For BaAl4 (I4/mmm), which pressure gives a volume per atom of 22.0 Å³, within 0.1 Å³? Each run is an SCAN calculation in VASP. Runs can be made only at 0, 1, 2 and 4 GPa. Settings in between cannot be run.

The first run is at 0 GPa. It gives 23.4 Å³.

Because pressure lowers the volume per atom and the current value is too high, the next setting to try is 1 GPa. This yields 23.0 Å³.

By a linear estimate the target lies near 3.5 GPa. The nearest setting available is 4 GPa. Result: 22.0 Å³.

That meets the tolerance, and the search stops after three runs.